Search over share of Pd replaced by Ir for the lattice parameter a of Pd (fcc)

At which share of Pd replaced by Ir does the lattice parameter a of Pd (fcc) reach 3.872 Å, within 0.002 Å? Calculations with PBEsol in VASP answer this. The data set covers 0, 25, 50, 75 and 100 % and no other settings.

The search begins at 75 %, with a result of 3.841 Å. The result is below the target. A second run at 25 % shows the direction. It gives 3.857 Å.

This is closer, but not close enough. We go further, to 0 %. The result is 3.873 Å. The target is met within the tolerance. The search ends after three runs. Interpolating between the runs gives about 1.6 % for exactly 3.872 Å.